Searching crystals of space group Immm for a desired volume per atom

We searched 11 crystals of space group Immm for a volume per atom of 17.81 Å³ (within 0.60 Å³). The volume per atom of each candidate was computed in turn with PET-MAD-S 1.6 in UPET.

The mean atomic mass is already known for every candidate and is listed below.

<table>
<tr><th>candidate</th><th>mean atomic mass (u)</th></tr>
<tr><td>Ti4VCN4</td><td>31.04</td></tr>
<tr><td>Ta3Mo2C5</td><td>79.48</td></tr>
<tr><td>Y3Ga9Pt2</td><td>91.74</td></tr>
<tr><td>AlMo3</td><td>78.71</td></tr>
<tr><td>Ta3V2C5</td><td>70.48</td></tr>
<tr><td>La3Au4Sn4</td><td>152.68</td></tr>
<tr><td>Sc3RuC4</td><td>35.50</td></tr>
<tr><td>Sn3TeSe2</td><td>106.95</td></tr>
<tr><td>WSiGe2O8</td><td>40.43</td></tr>
<tr><td>ZrTa2C3</td><td>81.53</td></tr>
<tr><td>Ta3Nb2Si5</td><td>86.91</td></tr>
</table>

We are guided by earlier results for crystals of space group Immm, in which a higher mean atomic mass mostly came with a larger volume per atom.

The search starts with La3Au4Sn4, which gives 25.15 Å³.

The value lies above the target, so we move to Sn3TeSe2, whose lower mean atomic mass of 106.95 u should help. It gives 29.14 Å³.

Against expectation, the value for Sn3TeSe2 moved away from the target, so the mean atomic mass is only part of the picture. We continue nonetheless. Being above the target, this calls for a candidate with a lower mean atomic mass. WSiGe2O8, at 40.43 u, gives 9.48 Å³.

A straight line through the last two results puts the target at a mean atomic mass of about 68.61 u. Of the candidates left, Ta3V2C5 comes nearest, with 70.48 u, and it gives 10.32 Å³.

The value lies below the target, so we move to Y3Ga9Pt2, whose higher mean atomic mass of 91.74 u should help. It gives 18.17 Å³.

Y3Ga9Pt2 gives 18.17 Å³, close enough to 17.81 Å³, and is the answer after five runs.